# Searching crystals of space group P-4m2 for a given minimum direct gap

Among 12 crystals of space group P-4m2, we are looking for one with a minimum direct gap of 2.465 eV, within 0.090 eV. We compute the minimum direct gap for one crystal after another, using mBJ in VASP. These calculations use structures that were relaxed with a different method, PBE.

We don't have to calculate the mean atomic mass. It is already known for all candidates:

\begin{tabular}{lr}
\hline
candidate & mean atomic mass (u) \\
\hline
AlInP2 & 51 \\
AlInAs2 & 73 \\
CdZnS2 & 60 \\
GaAlN2 & 31 \\
YNbO4 & 41 \\
GaInSb2 & 107 \\
HfTiS4 & 59 \\
HfSn3O8 & 55 \\
GaInAs2 & 84 \\
GaBAs2 & 58 \\
GaInP2 & 62 \\
Zn2TeS & 73 \\
\hline
\end{tabular}

Earlier results give a useful rule for crystals of space group P-4m2: where the mean atomic mass is higher, the minimum direct gap is mostly smaller. We let this guide the choice.

We begin with GaInP2. The calculation gives 1.773 eV.

This is below the target. The next crystal is AlInP2, whose mean atomic mass of 51 u is lower. It gives 2.455 eV.

This result is close enough to 2.465 eV, which makes it the crystal we were after.